### The minimum direct gap of GeSn (zinc blende) as a function of thickness of a hydrogen-capped film with (110) faces

We want to find the thickness of a hydrogen-capped film with (110) faces at which the minimum direct gap of GeSn (zinc blende) comes to 0.5 eV, to within 0.1 eV, and use PBEsol calculations in GPAW for this purpose. Runs exist for 4.3, 6.5, 8.7 and 10.8 Å and for no other settings, so the question has to be answered on this grid.

At 4.3 Å, the starting point, the result is 1.8 eV.

Since the first run, made at the end of the range, gave a value that was too high, every setting that could lower it lies on the same side. We take 6.5 Å next and find 1.2 eV.

The change was in the right direction, yet too small. Going further, to 8.7 Å, gives 0.8 eV.

We continue in the same direction to 10.8 Å, since the last step did not go far enough, and obtain 0.5 eV.

This result is close enough to the target of 0.5 eV, and the search stops after four runs.